Using UPET 0.3.1 with PET-OMAD-S, we search for the biaxial strain in the (0001) plane at which SiO2 (P6_222) reaches a volume per atom of 13.607 Å³, within 0.020 Å³. Calculations are available only at the following settings: -2, -1, 0, +1 and +2 %.

Our starting point is 0 %, which gives 13.856 Å³. The value so far is too high. Since stretching a crystal usually gives it more volume, the next setting should lie on the side this indicates, so we try -1 %. It gives 13.740 Å³. Taking the last two runs and joining them with a straight line, we expect the target at roughly -2.1 %. The closest available setting, -2 %, gives 13.617 Å³. This lies close enough to the target, and we stop here.